We want to find, among 10 films with (110) faces, a crystal whose ionisation energy is 5.02 eV, allowing 0.09 eV. The ionisation energy is calculated for one candidate after another with PBE in SIESTA 5.4.2. The following table lists the mean nearest-neighbour distance for each candidate, taken from earlier calculations.

```
candidate       crystal structure                     film  mean nearest-neighbour distance (Å)
In2Si2O7(110)                C2/m                   15.7 Å                                1.747
InP(110)              zinc blende                   12.6 Å                                2.577
GaSb(110)             zinc blende                   17.6 Å                                2.698
BN(110)               zinc blende                   11.5 Å                                1.542
Na2Li4Te3(110)                  –   8 Å, Li at the surface                                3.024
AlP(110)              zinc blende                    5.8 Å                                2.368
BaWO4(110)               I4_1/amd                    5.7 Å                                1.940
Mg2BeHgS4(110)                  –  11 Å, Be at the surface                                2.474
InAs(110)                       –  11 Å, As at the surface                                2.655
HfSiO4(110)                 F-43m                   11.7 Å                                1.689
```

In earlier results for films with (110) faces, the mean nearest-neighbour distance and the ionisation energy mostly move in opposite directions: a larger mean nearest-neighbour distance tends to come with a lower ionisation energy. This informs which candidate we take.

First we calculate Na2Li4Te3(110) and obtain 4.88 eV. The value falls short, so we go to GaSb(110), whose mean nearest-neighbour distance of 2.698 Å is smaller. We obtain 4.35 eV. The result for GaSb(110) went against the rule of thumb, away from the target. This shows the mean nearest-neighbour distance is not the whole story, and the search continues. Since the value is too low, we pick a candidate with a smaller mean nearest-neighbour distance. That is Mg2BeHgS4(110), at 2.474 Å, which yields 5.16 eV. From a linear estimate based on the last two results, the target lies at a mean nearest-neighbour distance of about 2.513 Å. The nearest remaining candidate, InP(110) with 2.577 Å, gives 5.06 eV. With this crystal the target of 5.02 eV is met, and the search ends after four runs.